### Target minimum optical phonon frequency among crystals of space group P3m1

Which of 9 crystals of space group P3m1 has a minimum optical phonon frequency of 13.0 cm⁻¹, within 2.0 cm⁻¹? Candidates are calculated one at a time with PET-OMat-S in UPET 0.3.1. Previous calculations give the bulk modulus of all candidates. They are shown in the following table.

```
candidate    bulk modulus (GPa)
TaNb2CN2                  304.7
Si6Ge7Pb2C                 61.3
In6SbAs5                   46.0
CrW3CN3                   340.8
Al5InP6                    76.7
MgHg3Te2Se2                36.8
CrW2MoN4                  304.7
AlGaIn6N8                 132.0
Co5Ni2Cu                  172.2
```

Among crystals of space group P3m1, a higher bulk modulus mostly goes with a higher minimum optical phonon frequency. This is known from earlier results. We use it to choose the next candidate.

The search starts with TaNb2CN2, which gives 129.0 cm⁻¹.

The value lies above the target. The next choice is MgHg3Te2Se2, with a lower bulk modulus of 36.8 GPa. It gives 12.6 cm⁻¹.

This crystal is the one that was sought. Its value matches the target of 13.0 cm⁻¹ within the tolerance.